**Identification of a crystal with a specified effective electron mass among crystals that contain tantalum**

Calculations with PBE in ABINIT were run one candidate at a time to find which of 14 crystals that contain tantalum gives an effective electron mass of 1.29 mₑ within 0.07 mₑ. The table below records the band gap of each candidate, as obtained in earlier calculations.

```
candidate                  band gap (eV)
Ba2TaBiO6 (R-3)                      2.7
NaLiTaNbO6 (R3)                      3.3
TaAgO3 (cubic perovskite)            1.8
Na2TaNbO6 (R3)                       2.8
ScTiTaO6 (P4_2nm)                    2.4
LiTaO3 (R-3)                         4.5
Li2TaNbO6 (R-3)                      2.8
Li2TaNbO6 (P4mm)                     1.8
YTaSi2O8 (I-4m2)                     3.4
YTaO4 (P2_1/c)                       3.8
TaAlO4 (Cmmm)                        2.0
TaSbO5 (Pmc2_1)                      1.6
Ta2O5 (Pmm2)                         2.0
K2TaNbO6 (P4mm)                      1.6
```

Previous results for crystals that contain tantalum had shown that a larger band gap was mostly accompanied by a larger effective electron mass, and the next pick was based on this.

Run one was done for TaAgO3 and gave 0.34 mₑ.

To bring the value up, a larger band gap was needed. Na2TaNbO6, at 2.8 eV, was calculated and returned 0.76 mₑ.

A linear estimate from the last two results placed the target near a band gap of 4.1 eV. The closest remaining candidate, YTaO4 at 3.8 eV, returned 1.47 mₑ.

By linear estimate, the target corresponded to a band gap of about 3.5 eV. YTaSi2O8 was the closest remaining match at 3.4 eV and gave 2.05 mₑ.

With YTaSi2O8, the value moved away from the target even though the band gap suggested otherwise. The search continued with this in mind. To bring the value down, a smaller band gap was needed. NaLiTaNbO6, at 3.3 eV, was calculated and returned 1.30 mₑ.

The requirement was met, and no further crystals were examined.